### Target strain normal to the plane of Zr4N3 (R3m) and the corresponding biaxial strain in the (0001) plane

A strain normal to the plane of -0.53 %, within 0.10 %, was sought for Zr4N3 (R3m) by varying the biaxial strain in the (0001) plane. All runs were performed with r2SCAN in VASP. No settings other than -1.6, -0.8, +0.8 and +1.6 % can be used in the calculations.

The first run, at -1.6 %, gave 0.99 %. Because a crystal that is stretched in a plane usually gets thinner across it, a value that is too high indicates on which side the next setting should lie. Accordingly, -0.8 % was tried, with a result of 0.50 %. By a linear estimate, the target is reached at about +0.88 %. The run at the nearest setting, +0.8 %, yielded -0.52 %. As this falls within the tolerance, no further settings were examined.